## Matching the maximum gap near the Fermi level to a target across tin-doped crystals that contain sulfur

Among 9 tin-doped crystals that contain sulfur, which reaches a maximum gap near the Fermi level of 0.747 eV to within 0.040 eV? GPAW 26.7.0 calculations with PBEsol, one candidate at a time, will tell. Table: distance to the site's neighbours of each candidate, from earlier calculations.

```
candidate	crystal structure	defect	mean distance to neighbours (Å)
LiAlS2	P3m1	Sn-doped, cell of 36 atoms	2.614
AlGaIn2S6	R3	Sn-doped, cell of 30 atoms	2.686
MnZnS2	P3m1	Sn-doped, cell of 36 atoms	2.694
AlS	–	Sn-doped, sheet, cell of 36 atoms	2.550
TaCu3Se3S	R3m	Sn-doped, cell of 32 atoms	2.542
Tl3AsS3	R3m	Sn-doped, +1.6% biaxial strain in the (0001) plane, cell of 28 atoms	2.457
Ga2TeS2	I4_1md	Sn-doped, cell of 30 atoms	2.678
MgIn2S4	I4_1/amd	Sn-doped, cell of 28 atoms	2.670
Na3AsS4	I-43m	Sn-doped, cell of 32 atoms	2.395
```

The distance to the site's neighbours serves as a guide here, since earlier results for tin-doped crystals that contain sulfur show that a larger distance to the site's neighbours mostly comes with a smaller maximum gap near the Fermi level.

Starting with Sn-doped AlS, the maximum gap near the Fermi level comes out at 1.877 eV. Too high, so next comes a crystal with a larger distance to the site's neighbours: Sn-doped MnZnS2, at 2.694 Å. It gives 0.316 eV. A straight line through the last two results gives a target distance to the site's neighbours of about 2.654 Å. Sn-doped MgIn2S4, at 2.670 Å, is the closest one left and yields 0.916 eV. Linear estimate: distance to the site's neighbours ≈ 2.677 Å. Closest remaining candidate: Sn-doped Ga2TeS2, at 2.678 Å. Result: 0.735 eV. This crystal is the one sought, and the search ends here.